The goal is a minimum direct gap of 4.2 eV, within 0.1 eV, and the candidates are 14 crystals of four elements. Calculations with LDA in GPAW are done for one candidate at a time. All calculations used structures that had been relaxed beforehand with PBE.

Each candidate's mean atomic mass is already available and is shown in the table below.

| candidate | mean atomic mass (u) |
|---|---|
| YTaGe2O8 (I-4m2) | 45.26 |
| HfNb2GeO8 (Cm) | 47.08 |
| KAlMo2O8 (P-3m1) | 32.16 |
| GeSnTeSe (R3m) | 99.48 |
| Ga3In2As2P3 (Cm) | 68.16 |
| Y2SiGeO7 (Cm) | 35.50 |
| TaNbH2O6 (R3) | 37.19 |
| ScGa2InN4 (P3m1) | 44.41 |
| Na3CaYSe4 (P-43m) | 57.09 |
| HfSnPb2O6 (Fm-3m) | 80.76 |
| Ca2ScTaO6 (Pmm2) | 40.21 |
| Hf2SiSnO8 (Cmm2) | 52.65 |
| MgPbTeSe (P3m1) | 109.52 |
| Hf2SiSnO8 (I-4m2) | 52.65 |

Among crystals of four elements, a higher mean atomic mass has mostly gone together with a smaller minimum direct gap in earlier results, and the search uses this to choose the next candidate.

Starting with Hf2SiSnO8 (I-4m2), the calculated minimum direct gap is 3.2 eV. That is too low. A candidate with a lower mean atomic mass is needed, so Y2SiGeO7 (35.50 u) comes next and gives 4.2 eV. That value is close enough to 4.2 eV, so this crystal is the one sought, found after two runs.